The target is a formation energy of −0.428 eV/atom, within 0.040 eV/atom, among 11 crystals that contain aluminium. The formation energy is obtained for one candidate at a time from PET-MAD-S 1.6 calculations in UPET 0.3.1.

The mean nearest-neighbour distance of each candidate is known from earlier calculations and is listed below.

```
candidate   structure  mean nearest-neighbour distance (Å)
Al3GaInP5        Imm2                               2.3903
CaAlAs           P3m1                               2.6953
AlIn3As4        P-43m                               2.5384
Mg2AlAgS4        Ama2                               2.3314
AlIn6P7           R3m                               2.5110
AlGa4P5           R3m                               2.3600
Li9Al4            P-1                               2.6901
Mg10Al3Cd          Cm                               2.8726
Al3Cu3N2F6      P-4m2                               1.9387
AlGa4InSb6       P3m1                               2.6744
Sc3AlGa3N7         Cm                               2.0816
```

Earlier results for crystals that contain aluminium show that those with a larger mean nearest-neighbour distance mostly have a higher formation energy. This guides the choice of candidates.

The first crystal calculated is Al3Cu3N2F6, with the result −1.882 eV/atom.

The result lies below the target. Moving to a larger mean nearest-neighbour distance, the next candidate is AlGa4InSb6, at 2.6744 Å, and it gives −0.218 eV/atom.

A straight line through the last two results puts the target at a mean nearest-neighbour distance of about 2.5816 Å. Of the remaining candidates, AlIn3As4 comes nearest (2.5384 Å), and it gives −0.428 eV/atom.

This crystal is therefore the one sought, and the search ends.